# Screening crystals that contain gallium for a target elastic constant C11

This entry records a search among 13 crystals that contain gallium for one with an elastic constant C11 of 118 GPa, within 10 GPa. Candidates are calculated one after another with PBE, using VASP. The candidates and their formation energy, taken from earlier calculations, are shown below.

```
candidate           formation energy (eV/atom)
Sc2GaN3 (I4/mmm)                       -1.2251
Al4GaP5 (I-4m2)                        -0.5869
ScAl2GaN4 (P4mm)                       -1.0075
AlGaB2N4 (P3m1)                        -0.6710
AlGa2As3 (I-4m2)                       -0.3932
GaH2F (P4/mmm)                         -0.6657
Ga2InN3 (P6_3mc)                       -0.2123
MnGaFePt (F-43m)                       -0.2674
GaSb (zinc blende)                     -0.1571
AlGaCu2O4 (P-3m1)                      -1.6892
AlGaIn2As4 (P-42m)                     -0.3094
GaInAs2 (P-4m2)                        -0.2745
ScAlGa2N4 (P-42m)                      -0.9158
```

Earlier results for crystals that contain gallium show that those with a higher formation energy mostly have a lower elastic constant C11, which guides the choice of candidate.

1. First, GaSb is calculated: 72 GPa.
2. As the result is too low, the search moves to a lower formation energy, choosing AlGaIn2As4 (-0.3094 eV/atom). This gives 79 GPa.
3. Drawing a straight line through the two latest results gives a formation energy of about -1.1579 eV/atom. Sc2GaN3, with -1.2251 eV/atom, is the nearest of those remaining and gives 391 GPa.
4. The last two results, joined by a straight line, reach the target at a formation energy of approximately -0.4239 eV/atom. The next candidate is therefore AlGa2As3 (-0.3932 eV/atom), giving 124 GPa.

This is the crystal that matches 118 GPa, so the search finishes here.